# Screening crystals that contain yttrium by band gap

Which of 14 crystals that contain yttrium has a band gap of 3.850 eV, within 0.200 eV? The band gap is calculated with RPBE in SIESTA, one candidate at a time. Each candidate's volume per atom is available from earlier work, summarised here:

```
candidate         structure  volume per atom (Å³)
Ba2YNbO6              Fm-3m                15.829
LaYSc2O6                 R3                15.136
Y2O3                   R-3c                15.144
YGeSbS4               I-4m2                24.654
LiY6Ag                P-6m2                29.793
KYHf2O6                Amm2                14.431
YFeSi                P4/nmm                18.104
YTiSi                P4/nmm                21.070
YAlO3      cubic perovskite                10.436
NaYO2              I4_1/amd                14.374
YN                rock salt                15.072
Y6ZnAg                P-6m2                28.249
LiYZrHfO6               I-4                13.283
YAlO3                  R-3c                10.598
```

The choice is guided by a trend seen earlier for crystals that contain yttrium: those with a larger volume per atom tend to have a smaller band gap.

The search opens with YTiSi, and the result is 0.000 eV. Since the value falls short, we turn to YAlO3 (R-3c), with a smaller volume per atom of 10.598 Å³. The result is 5.009 eV. Using a linear estimate, a volume per atom of about 13.021 Å³ should hit the target. The best match left is LiYZrHfO6, with 13.283 Å³, and its result is 3.858 eV. This is the crystal we were looking for, found after three runs.